Searching among films with (100) faces that contain gold for a given work function

Which of 9 films with (100) faces that contain gold reaches a work function of 3.51 eV, within 0.04 eV, is settled by calculation. With PBEsol in VASP, the candidates are treated one at a time. We begin from the mean nearest-neighbour distance of the candidates, available from earlier calculations and listed below.

```
candidate           crystal structure                     film  mean nearest-neighbour distance (Å)
ThAu2Si2(100)                  I4/mmm                    4.3 Å                                 2.59
Zr5HfAgAu2(100)                  Fmm2                    4.6 Å                                 2.82
K2Au3(100)                       Immm                    4.8 Å                                 2.99
TlAuSe2(100)                    I-4m2                    3.7 Å                                 2.55
CeAuSb2(100)                   P4/nmm                    6.6 Å                                 2.92
InAu2Sb(100)                     Pmmn                    6.5 Å                                 2.76
Ca2Au2Pb(100)                  P4/mbm                    4.0 Å                                 2.94
Ag5Au4(100)                    I4/mmm                    8.6 Å                                 2.80
Li10Cd5Ag3Au2(100)                  –  11 Å, Au at the surface                                 2.72
```

Among films with (100) faces that contain gold, a larger mean nearest-neighbour distance has mostly gone together with a smaller work function in earlier results, and the search makes use of this.

The search starts with InAu2Sb(100). Its work function is 4.60 eV. To bring the value down, we move to a larger mean nearest-neighbour distance and take K2Au3(100), at 2.99 Å. The calculation gives 3.51 eV. This crystal is therefore the one we were looking for.